Aim of this experiment: find the pressure that brings the density of Sr2HfTiO6 (P4/mmm) to 6.643 g/cm³ (tolerance 0.020 g/cm³). Method: MACE-MPA-0, as implemented in MACE. In this protocol, the allowed settings are fixed to 0, 3, 6, 9 and 12 GPa. Intermediate settings cannot be run.

We start at 0 GPa and obtain 6.253 g/cm³. Known from physics: pressure raises the density. With the current value too low, the search moves to 6 GPa and obtains 6.464 g/cm³. A straight line through the two latest points gives about 11.1 GPa. We run the nearest available setting, 12 GPa, and get 6.656 g/cm³. With this, the target of 6.643 g/cm³ is met within the tolerance, and the search stops.